**Share of Os replaced by Ru and the mean nearest-neighbour distance of Al2Os (I4/mmm)**

Calculations with PET-OMAD-S in UPET 0.3.1 were run to find the share of Os replaced by Ru that brings the mean nearest-neighbour distance of Al2Os (I4/mmm) to 2.578 Å, within 0.001 Å. Only the following settings are available for the runs: 0, 25, 50, 75 and 100 %.

Starting at 50 %, the calculation yields 2.590 Å. With the value above the target and only one run so far, a second run at 0 % is needed. It yields 2.602 Å. From a linear estimate through the last two runs, the target lies at about 100 %. The closest setting, 100 %, gives 2.578 Å. That is close enough to 2.578 Å, so the search stops after three runs.